### A crystal with a chosen mean nearest-neighbour distance among crystals of space group Cmce

We look for a crystal among 10 crystals of space group Cmce with a mean nearest-neighbour distance of 2.90 Å. A result within 0.03 Å counts. Each candidate is calculated on its own with MACE-MPA-0 in MACE.

The following table lists the mean atomic mass of the candidates, which is already known.

```
candidate  mean atomic mass (u)
Ca2IrO4                      48
RuGe2                        82
MgHfO3                       50
NiGe2                        68
Ca2TaO4                      46
Ag2Se                        98
Ca2OsO4                      48
La2Co3                       91
YBi2                        169
Ca2RuO4                      35
```

For crystals of space group Cmce, earlier results show that the mean atomic mass and the mean nearest-neighbour distance mostly rise together. So a higher mean atomic mass points to a larger mean nearest-neighbour distance. I chose candidates with this in mind.

1. First we calculate YBi2. It gives 3.20 Å.
2. That value is too high. We move to a lower mean atomic mass and take La2Co3, whose mean atomic mass is 91 u. The result is 2.64 Å.
3. The value is too low, so the next crystal needs a higher mean atomic mass. We try Ag2Se (98 u) and get 2.73 Å.

After three runs, the search did not find the wanted crystal. Its mean atomic mass should lie between 98 u and 169 u, given the search rule and the results so far. We have no untried candidate with a mean atomic mass in that range. Of the crystals we tried, Ag2Se came closest, with 2.73 Å.